To find which of 9 crystals that contain fluorine comes within 0.100 eV of a minimum direct gap of 5.557 eV, I ran PBEsol+D3 in GPAW for one candidate at a time. These values rest on structures relaxed with PBE. Below is the mean atomic mass of each candidate, which is already known.

| candidate | structure | mean atomic mass (u) |
|---|---|---|
| BaZnNF | P4/nmm | 59 |
| CaCdI2F2 | R-3m | 74 |
| BaSnF6 | R-3 | 46 |
| BaZnAsF | P4/nmm | 74 |
| CaZnI2F2 | R-3m | 66 |
| BaZnPF | P4/nmm | 63 |
| CdSnF6 | R-3 | 43 |
| CaHgI2F2 | R-3m | 89 |
| CaMgI2F2 | R-3m | 59 |

Earlier results for crystals that contain fluorine point to a rule that holds for most of them: a higher mean atomic mass goes with a smaller minimum direct gap. The candidates were picked on that basis.

First candidate: CaCdI2F2, giving 2.720 eV. The result is below the target, so I took BaSnF6, with a lower mean atomic mass of 46 u. It gives 5.529 eV. This is the crystal in question. The search is finished after two runs.